Goal: a minimum direct gap of 2.59 eV for TaNbO5 (P2_1/m), within 0.02 eV, by varying the biaxial strain in the (001) plane. All runs use PBEsol in VASP 6.6.1. Calculations can be run at -4.5, -3, -1.5 and 0 % and at no other settings.

A first run at 0 % yields 2.72 eV. Result of the first run, at the edge of the range: too high. The search therefore moves to the only side left and runs -1.5 %, obtaining 2.58 eV. With this result inside the tolerance, the search for 2.59 eV is complete.